Which of 11 crystals that contain yttrium reaches a formation energy of −1.308 eV/atom, within 0.100 eV/atom? We compute candidates one by one using PBEsol in VASP. Earlier calculations give the mean nearest-neighbour distance for each candidate, listed in the table below.

| candidate | mean nearest-neighbour distance (Å) |
|---|---|
| Y2SiGeO7 (Cm) | 1.783 |
| YGa3Ni (Cmmm) | 2.515 |
| Y3InN4 (Pm-3m) | 2.409 |
| LaYRu6Sn4 (P6/mmm) | 2.745 |
| YScAlInN4 (Pm) | 2.227 |
| LaYAl2O6 (Fm-3m) | 2.018 |
| YTi3N4 (Pm-3m) | 2.194 |
| YSc2GaN4 (I4/mmm) | 2.175 |
| La5YO9 (P3m1) | 2.376 |
| Y2MoN2O2 (P-6m2) | 2.152 |
| YSbO4 (I4_1/amd) | 1.954 |

Among crystals that contain yttrium, a larger mean nearest-neighbour distance mostly goes with a higher formation energy, according to earlier results. The search uses this to pick candidates. We start with LaYAl2O6 and get −3.388 eV/atom. That is too low, so we move to a crystal with a larger mean nearest-neighbour distance: YGa3Ni, at 2.515 Å. It gives −0.536 eV/atom. A straight line through the last two results puts the target at a mean nearest-neighbour distance of about 2.380 Å. Of the candidates left, La5YO9 comes nearest (2.376 Å) and gives −3.527 eV/atom. We fit a straight line to the last two results and find a mean nearest-neighbour distance of about 2.479 Å. Among the rest, Y3InN4 (2.409 Å) is nearest. It gives −1.354 eV/atom. That matches −1.308 eV/atom, and the search ends with this crystal after four runs.